Here we look for a biaxial strain in the (0001) plane that brings the mean nearest-neighbour distance of GaIn2N3 (P-3m1) to 2.2216 Å. The tolerance is 0.0020 Å. The runs use PBEsol in VASP. Pick from -2, -1, 0, +1 and +2 %. Those are the only settings we can run.

The first run, at 0 %, gives 2.2344 Å.
The last value was too high. Since stretching a crystal usually moves its atoms apart, the right move is toward -2 %. The result there is 2.2107 Å.
Using a straight line through the last two runs, we expect the target near -1.1 %. The closest setting is -1 %, and it gives 2.2224 Å.
Good, that is within the tolerance. No more runs are needed.